**Search for a given band gap among crystals of space group F-43m**

The search looked for a band gap of 5.24 eV, within 0.20 eV, among 8 crystals of space group F-43m. Each candidate was calculated in turn in GPAW at the MS2 level. Earlier calculations had given the mean nearest-neighbour distance for each candidate, listed in the table below.

```
candidate,mean nearest-neighbour distance (Å)
HfSiO4,1.6815
ZrSiO4,1.6841
LiCd2Ge,2.9046
ZrMnIrGe,2.6736
YMgAuPb,3.0940
HfMnIrGe,2.6586
TiSiO4,1.6591
LiMg2Ge,2.8958
```

In earlier results for crystals of space group F-43m, those with a larger mean nearest-neighbour distance tended to have a smaller band gap. Candidates were chosen with this in mind.

The search began with HfMnIrGe, which gave 0.38 eV.

A candidate with a smaller mean nearest-neighbour distance was needed because the result was too low. HfSiO4, with 1.6815 Å, gave 5.12 eV.

The crystal therefore met the requirement, and the search stopped here.